Which of the crystals of space group I4mm has the product of resistivity and mean free path we want?

Which of 9 crystals of space group I4mm has a product of resistivity and mean free path of 9.7 ×10⁻¹⁶ Ω m², within 0.2 ×10⁻¹⁶ Ω m²? Calculations with PBEsol in the unnamed plane-wave code, one candidate at a time, can find out. As a starting point, here is the volume per atom of each candidate from earlier calculations.

```
candidate  volume per atom (Å³)
SnP                       21.65
BaZn3Ga                   21.14
LaGa3Pt                   19.61
ZrHfTiN3                  10.96
LiLaSi3                   18.13
SrGa3Pt                   20.11
AlNiAg                    13.56
VSiGe                     13.38
SrPdGe3                   20.22
```

Among crystals of space group I4mm, a larger volume per atom has mostly gone together with a larger product of resistivity and mean free path in earlier results, and that pattern guides the search.

1. The search starts with SrPdGe3, which gives 15.4 ×10⁻¹⁶ Ω m².
2. Above the target, then. Next in line is ZrHfTiN3, chosen for its smaller volume per atom of 10.96 Å³, and it gives 8.0 ×10⁻¹⁶ Ω m².
3. Going by a straight line through the last two results, the target should sit at a volume per atom of about 13.09 Å³. Next comes VSiGe (13.38 Å³), giving 12.3 ×10⁻¹⁶ Ω m².

After three runs, the search ends without a match. Judging by the results so far and the rule that steered the search, the crystal being sought should have a volume per atom between 10.96 Å³ and 13.38 Å³, yet none of the untried candidates falls in that range. The nearest result came from ZrHfTiN3, at 8.0 ×10⁻¹⁶ Ω m².